At which biaxial strain in the (010) plane does the density of In5As3P2 (Imm2) come to 5.28 g/cm³, within 0.01 g/cm³? I tried to answer this with r2SCAN calculations in VASP 6.6.1. I could only run the calculations at -0.75, 0, +0.75 and +1.5 %, so the answer has to come from those settings.

I started at 0 % and got 5.23 g/cm³. So far the value was too low. It is well established that stretching a crystal usually lowers its density, so the next setting to try was -0.75 %, and it gave 5.28 g/cm³. This is within the tolerance, so the search is over.